### Finding the biaxial strain in the (001) plane that gives Ga2CuAgSe4 (I-4) a chosen strain normal to the plane

We want the biaxial strain in the (001) plane that brings the strain normal to the plane of Ga2CuAgSe4 (I-4) to -2.77 %, to within 0.30 %. Calculations with PBEsol in VASP are used to find it. Only the settings -2, -1, +1 and +2 % can be used for runs.

The first run, at +1 %, gives -1.28 %.

The current value is too high. Since a crystal that is stretched in a plane usually gets thinner across it, the next setting has to lie on the side that corrects this, which is +2 %. It gives -2.63 %. With that, the target is reached within the tolerance and the workflow stops.